Pressure and the mean nearest-neighbour distance of PtRu (WC type)

For PtRu (WC type), the question was at which pressure its mean nearest-neighbour distance would equal 2.7057 Å, within 0.0010 Å. It was answered with rev-vdW-DF2 calculations run in CP2K. Runs were possible only at 0, 2, 4, 6 and 8 GPa.

The starting point was 0 GPa, where the value came out as 2.7271 Å. At this point the result was too high. It is known that pressure usually brings the atoms closer together, so the search moved to 2 GPa. This gave 2.7214 Å. A straight line through the last two runs reached the target at about 7.5 GPa. The nearest available setting was 8 GPa, which gave 2.7052 Å. This met the target within the tolerance. In all, three runs were made.